Finding a chosen ionisation energy among films with (010) faces

Using SIESTA with PBEsol, the ionisation energy is calculated for one of 11 films with (010) faces after another, until one comes within 0.080 eV of 4.754 eV. Here are the candidates together with their band gap, as found in earlier calculations.

| candidate | crystal structure | film | band gap (eV) |
|---|---|---|---|
| PbSO3(010) | P2_1/m | 5.3 Å | 3.232 |
| Ge2TeS(010) | Cm | 9.9 Å | 0.562 |
| SiGeO4(010) | Cmmm | 6.1 Å | 2.421 |
| InTlI2(010) | – | 12 Å, Tl at the surface | 1.334 |
| Zn2NCl(010) | Pna2_1 | 10.9 Å | 2.336 |
| Al2GaAsP2(010) | Imm2 | 11.7 Å | 0.949 |
| MgSnO2(010) | P2_1/m | 5.3 Å | 1.455 |
| Ge3SnTe4(010) | Cm | 6.3 Å | 0.403 |
| Ga3InSbAs3(010) | Cm | 6.3 Å | 0.199 |
| InI(010) | – | 12 Å, In at the surface | 1.356 |
| PbF2(010) | Pnma | 7.7 Å | 4.295 |

Among films with (010) faces, a larger band gap has mostly gone with a higher ionisation energy in earlier results. That is a useful guide for picking the next candidate.

The first crystal calculated is Al2GaAsP2(010). Its ionisation energy is 5.231 eV.

To bring the value down, a crystal with a smaller band gap is needed. Ge3SnTe4(010), with a band gap of 0.403 eV, gives 4.679 eV.

That is close enough to 4.754 eV, which makes this the crystal the search was after.